### Locating the strain along [11-20] under uniaxial stress at which BN (P6_3/mmc) attains a given transverse strain

At what strain along [11-20] under uniaxial stress does the transverse strain of BN (P6_3/mmc) reach -0.16 %, within 0.02 %? We answer this with rev-vdW-DF2 calculations in VASP. Runs are limited to -2, -1, +1 and +2 %, and no intermediate settings are available.

Starting at +1 %, we obtain -0.08 %. Physically, a crystal that is stretched in one direction usually shrinks across it. As the value so far is too high, the next run was made with +2 %, which yields -0.16 %. The result is within the tolerance of the target value, so no further runs are needed.